There are 13 crystals of four elements to choose from, and the aim is a transverse speed of sound of 3.550 km/s, within 0.060 km/s. Each candidate's transverse speed of sound is computed separately at the SevenNet-l3i5 level in SevenNet 0.13.0. Previous calculations provide the mean nearest-neighbour distance for all of the candidates. These values are given below.

```
candidate	mean nearest-neighbour distance (Å)
Y2NiPtSb2 (P-4m2)	2.788
ZrHfGe2O8 (P-1)	1.941
CoNi2RuB4 (Pm)	1.966
YAlIn2O6 (R3)	2.027
Hf3Nb4C3N4 (Cm)	2.205
Zr2Si2SO7 (Cm)	1.757
ZrHf2TaN4 (I-4m2)	2.239
Sr2HfPbO6 (Fm-3m)	2.249
BaFe2AsP (I4mm)	2.463
BaSrCuO3 (Imm2)	2.181
CoNiSbAs (P3m1)	2.462
SrMnWO6 (P312)	2.002
Mg4ScNbO8 (I-4)	1.921
```

Earlier results for crystals of four elements show that those with a larger mean nearest-neighbour distance mostly have a lower transverse speed of sound, and this guides the choice of candidate.

Starting with CoNi2RuB4, one obtains a transverse speed of sound of 2.982 km/s.

The next candidate, Mg4ScNbO8, has a smaller mean nearest-neighbour distance, namely 1.921 Å, since the last result was too low. Its value is 3.060 km/s.

Being too low, the result points towards a smaller mean nearest-neighbour distance. The choice falls on Zr2Si2SO7 (1.757 Å), which gives 3.571 km/s.

This is the crystal that was looked for, and no further candidates need be examined.